At what pressure does ZrHf (WC type) get a lattice parameter c of 5.109 Å, within 0.002 Å? Calculations with MACE-MPA-0 in MACE 0.3.16 answer that. Keep in mind that calculations could only be done for 0, 1.5, 3 and 4.5 GPa.

First try: 4.5 GPa, which gives 5.062 Å. Given that pressure usually shortens the lattice parameters and that the result is too low, 3 GPa is next. That run returned 5.074 Å. Right direction, not far enough. Going further to 1.5 GPa gives 5.090 Å. Drawing a straight line through the last two points puts the target near -0.3 GPa. At 0 GPa, the closest setting available, the result is 5.109 Å. That is within tolerance of the target, so the search stops here.